We seek the pressure that brings the volume per atom of Pt3Sn (Cu3Au type) to 16.05 Å³. The tolerance is 0.03 Å³. Calculations use PBEsol in SIESTA. Calculations are available only at 0, 2, 4, 6 and 8 GPa.

At 0 GPa, the result is 16.18 Å³.
The current result is too high. It is known that pressure lowers the volume per atom. The search therefore moves to 4 GPa, which gives 15.90 Å³.
The last two runs suggest, by a straight line, about 1.9 GPa. The closest setting we can use is 2 GPa. It yields 16.04 Å³.
It matches the target of 16.05 Å³ within the tolerance. No further runs are needed.